At which biaxial strain in the (001) plane does the band gap of HfSiSnO6 (P2) reach 3.337 eV, within 0.003 eV? We answer this with calculations using PBEsol in SIESTA 5.4.2. Only a fixed set of settings is available. These are -2, -1, 0, +1 and +2 %.

We start at 0 %. The result is 3.310 eV. The value is too low. To find the direction, we try -2 %. This gives 3.336 eV. The result agrees with 3.337 eV within the tolerance. The search ends after two runs.